Goal: a transverse strain of 0.96 % for W3MoO12 (Amm2), within 0.09 %, by adjusting the strain along [010] under uniaxial stress. Calculations: r2SCAN, VASP. The only settings available for runs are -2.4, -1.2, +1.2 and +2.4 %.

The first run, at +1.2 %, gives -0.45 %. The result so far is too low. Since a crystal that is stretched in one direction usually shrinks across it, I moved to -2.4 %, which gives 0.92 %. That is within the tolerance, so the search ends here.